Among crystals of four elements, one crystal with the wanted Debye temperature

Among 13 crystals of four elements, a crystal is sought whose Debye temperature is 355 K, within 20 K. Each candidate is calculated in turn with SevenNet-0, using SevenNet 0.13.0.

The following table lists the mean atomic mass of each candidate, which is already known.

| candidate | structure | mean atomic mass (u) |
|---|---|---|
| AlGa3In2N6 | P3m1 | 45.8 |
| SrMnNiAs2 | I-4m2 | 70.2 |
| MgZnSeS | P3m1 | 50.2 |
| MgCdW2O8 | P2 | 52.7 |
| Cd4TeSeS2 | P1 | 90.0 |
| MgAl4CdO8 | F-43m | 26.6 |
| BaZrAl2O6 | P4/mmm | 37.9 |
| CsInPb2F6 | R3 | 77.6 |
| ZrHfGe2O8 | C222 | 45.2 |
| KLaHf2O6 | P4/mmm | 63.1 |
| CoCuPtRu | P4mm | 104.7 |
| Ga3InSbAs3 | Amm2 | 83.8 |
| AlGaInAs3 | Cm | 72.7 |

For crystals of four elements, previous results indicate that the Debye temperature is mostly lower where the mean atomic mass is higher. Candidates are chosen accordingly.

The first candidate is CsInPb2F6, whose Debye temperature comes out as 120 K. This is too low, so a crystal with a lower mean atomic mass is taken next: ZrHfGe2O8, whose mean atomic mass is 45.2 u. It gives 423 K. A linear estimate places the target at a mean atomic mass of about 52.5 u. Among the remaining candidates, MgCdW2O8 is nearest with 52.7 u, and its result is 364 K. This crystal is the one sought, and the search ends here.